The question is at which strain along [111] under uniaxial stress the density of Ge (diamond) reaches 5.188 g/cm³, within 0.008 g/cm³. Calculations with PBEsol in ABINIT answer it. The set of accessible settings is limited to -2.4, -1.2, 0, +1.2 and +2.4 %.

The first run is made at 0 %. It gives 5.276 g/cm³.

The current value is too high. It is known that stretching a crystal usually lowers its density. The next setting is chosen on that basis. The run uses +2.4 %. It gives 5.189 g/cm³.

The condition is fulfilled. No further runs are needed.